In this part I wanted to find out at which strain along [0001] under uniaxial stress the volume per atom of AlInSbN (P3m1) reaches 22.01 Å³, within 0.02 Å³. To answer this I ran calculations with PBE in GPAW. Runs were possible only at -2, -1, 0, +1 and +2 %, so I had to choose from these values.

At -2 %, where I began, the value came out as 21.93 Å³. The value so far was too low. Since stretching a crystal usually gives it more volume, I moved to 0 %, which gave 22.11 Å³.

The straight line through the two most recent points meets the target at about -1.1 %, so I chose -1 % as the nearest possible setting. This gave 22.02 Å³. That is close enough to the target of 22.01 Å³, and the search ended after three runs.